## A density to order: picking from crystals of space group P-3m1 that contain nitrogen

Among 14 crystals of space group P-3m1 that contain nitrogen, we look for one whose density is 11.1 g/cm³, give or take 0.3 g/cm³, using SevenNet-l3i5 in SevenNet 0.13.0 to calculate one candidate after another.

For each candidate, the table below gives its mean atomic mass, which is known beforehand.

```
candidate  mean atomic mass (u)
Zr2TaC2N                  66.90
TiWN2                     64.93
HfTi2N3                   52.71
Zr2TiN3                   45.39
Y2CN2O2                   35.69
TiNb5N6                   49.70
TaCrN2                    65.24
HfWN2                     97.59
YAl2N3                    30.82
HfV2N3                    53.73
TaMo2C2N                  68.48
TaAlN2                    58.99
TiNb2N3                   45.95
ZrWN2                     75.77
```

A pattern from earlier results for crystals of space group P-3m1 that contain nitrogen helps here: those whose mean atomic mass is higher mostly have a density that is higher.

1. Calculated first, HfTi2N3 yields a density of 8.5 g/cm³.
2. The result lies below the target. We move to a crystal with a higher mean atomic mass, TaMo2C2N (68.48 u), and get 10.5 g/cm³.
3. A straight line through the last two results puts the target at a mean atomic mass of about 73.21 u. Of the crystals left, ZrWN2 comes nearest, at 75.77 u, and gives 11.0 g/cm³.

This crystal meets the target, and the search stops here.